Finding the biaxial strain in the (001) plane at which Li2PtH6 (Fm-3m) reaches a target maximum zone-centre phonon frequency without LO shift

Target: a maximum zone-centre phonon frequency without LO shift of 2204 cm⁻¹ (tolerance 1 cm⁻¹) for Li2PtH6 (Fm-3m), to be reached by adjusting the biaxial strain in the (001) plane. Method r2SCAN, code unnamed. Only the settings 0, +1.2, +2.4 and +3.6 % are available for runs.

The search begins at +1.2 %, which gives 2208 cm⁻¹.

Since one run cannot show the direction, and the value is above the target, the next run is at +3.6 %. It yields 2200 cm⁻¹.

From the last two runs, a linear estimate gives roughly +2.4 %. The closest setting that can be used is +2.4 %. It yields 2204 cm⁻¹.

This is within the tolerance, and the search ends after three runs.